**Which pressure gives PbTiO3 (cubic perovskite) the wanted width of the top valence band?**

Here I looked for the pressure that gives PbTiO3 (cubic perovskite) a width of the top valence band of 2.11 eV, allowing a deviation of 0.07 eV. All runs used PBE in the unnamed code. Keep in mind that we can only run the calculations at -2, -1, 0, 3, 15, 30, 50, 75 and 100 GPa, so the answer has to be one of those settings.

The first run, at 0 GPa, gives 1.20 eV. That lies below the target, and from one run there is no way to know the right direction. So I checked 30 GPa, and it gives 1.64 eV. A linear estimate from the last two runs suggests 62.0 GPa. I ran the nearest available setting, 50 GPa, and got 1.87 eV. From the last two runs, a linear estimate gives about 70.9 GPa. Taking the nearest available setting, 75 GPa, the result is 2.12 eV. This is close enough to the target of 2.11 eV, and the search ends after four runs.